We seek, among 12 crystals that contain nickel, a crystal whose density equals 5.153 g/cm³ to within 0.200 g/cm³, calculating the density of each candidate in turn with VASP 6.6.1 using r2SCAN. Each candidate's mean atomic mass, known from the outset, is collected in the table that follows.

| candidate | structure | mean atomic mass (u) |
|---|---|---|
| Al2Ni | C2/m | 37.6 |
| Ni5Ge3 | C2/c | 63.9 |
| InNiCu | P3m1 | 79.0 |
| Ba3SrNi4O8 | Imm2 | 53.9 |
| Co2NiS4 | spinel | 43.5 |
| Zn2Ni5Cu | I4/mmm | 61.0 |
| Ni3Pd | Fm-3m | 70.6 |
| NiPdSi | half-Heusler | 64.4 |
| Co6NiRu | Pmm2 | 64.2 |
| Al3CoNiPt | Amm2 | 65.6 |
| CoNi2Ir3Si3 | P3m1 | 93.0 |
| Sr3Ni2O5 | Immm | 46.0 |

Among crystals that contain nickel, earlier results indicate that a higher mean atomic mass mostly goes together with a higher density, which served as a guide in selecting the next candidate.

1. The first candidate is Co6NiRu, whose density comes out as 9.591 g/cm³.
2. Because the last value is too high, Al2Ni is chosen next for its lower mean atomic mass of 37.6 u, yielding 4.707 g/cm³.
3. Joining the last two results by a straight line suggests a mean atomic mass near 40.0 u. The nearest remaining candidate is Co2NiS4, with 43.5 u, for which the result is 5.044 g/cm³.

As this result meets the target within the tolerance, this crystal is the one being looked for, and the search was complete after three runs.